**Finding the share of Nb replaced by Mo that gives TaNb2P3 (C2) a chosen lattice parameter a**

The aim is a lattice parameter a of 4.6296 Å for TaNb2P3 (C2), within 0.0010 Å, and the setting to vary is the share of Nb replaced by Mo. Each run is a PET-OMAD-S+D3(BJ) calculation in UPET. Keep in mind that the only settings I am able to compute are 0, 8.33, 12.5 and 25 %.

The first run, at 0 %, gives 4.6504 Å. My first run used a setting at one end of the range, and the value came out too high. That leaves settings on one side only, so I try 12.5 % next, which gives 4.6396 Å. A straight line through the last two runs reaches the target at about 24.1 %. The nearest setting available is 25 %, which gives 4.6296 Å. This is near enough to 4.6296 Å, and the search is finished.